Which of 13 crystals that contain nitrogen has a band gap of 3.8 eV, to within 0.1 eV, is determined by calculating one candidate after another with HSE06@PBE in GPAW. All calculations were performed on structures previously relaxed with PBEsol.

For all candidates, the mean atomic mass is available beforehand. The values are listed below.

| candidate | mean atomic mass (u) |
|---|---|
| Li12WMoN8 (P-4m2) | 21.6 |
| YAlN2 (P-4m2) | 36.0 |
| Ga4As2PN (I-42m) | 59.2 |
| Si5GeN8 (R-3m) | 23.2 |
| Ta3N5 (Cmcm) | 76.6 |
| AlGa5In2N8 (Cm) | 44.8 |
| ZrSi5N8 (R-3m) | 24.6 |
| CsTeCN (Pnma) | 71.6 |
| AlGa4N5 (I-4) | 37.6 |
| YAlN2 (R3m) | 36.0 |
| Al7GaN8 (Pm) | 23.2 |
| YAlGaN3 (P2_1) | 37.9 |
| AlIn4BN6 (P3m1) | 48.4 |

Earlier results for crystals that contain nitrogen show that those with a higher mean atomic mass mostly have a smaller band gap. This was used to guide the choice of candidates.

1. For Ta3N5, the first candidate, the band gap is calculated to be 2.4 eV.
2. With the result below the target, Ga4As2PN is selected next for its lower mean atomic mass of 59.2 u. This yields 1.0 eV.
3. The result for Ga4As2PN departs from the target despite the rule of thumb. Since the mean atomic mass is evidently not all that matters, the search is continued with the remaining candidates. As the value falls short of the target, a candidate with a lower mean atomic mass is chosen, namely Li12WMoN8 (21.6 u), which yields 4.2 eV.
4. A straight line through the last two results places the target at a mean atomic mass of about 26.3 u. Of the remaining candidates, ZrSi5N8 (24.6 u) comes closest and gives 3.1 eV.
5. Since the value is too low, the search moves to a lower mean atomic mass. For Si5GeN8, with 23.2 u, 3.7 eV is obtained.

This is within the tolerance of the target, 3.8 eV, and this crystal is therefore identified as the one sought. The search ended after five runs.